Finding the right biaxial strain in the (001) plane for the mean nearest-neighbour distance of HfGeO4 (Cmmm)

Our aim was to tune the biaxial strain in the (001) plane until the mean nearest-neighbour distance of HfGeO4 (Cmmm) came within 0.0020 Å of 1.9491 Å. All runs were done in Quantum ESPRESSO with PBEsol. Only the settings 0, +1, +2 and +3 % were possible for the runs.

The first run, at 0 %, gives 1.9382 Å. So far the value is too low. We know that stretching a crystal usually moves its atoms apart, so the next step was +2 %, which gave 1.9594 Å.

A linear estimate based on the last two runs gives about +1.0 %. We ran +1 %, as close to that as possible, and obtained 1.9485 Å. This is close enough to 1.9491 Å, and we are done after three runs.

All of the runs described so far are summarised in the table below, in the order in which they were made.

\begin{tabular}{lr}
\hline
strain (\%) & mean nearest-neighbour distance (Å) \\
\hline
0 & 1.9382 \\
2 & 1.9594 \\
1 & 1.9485 \\
\hline
\end{tabular}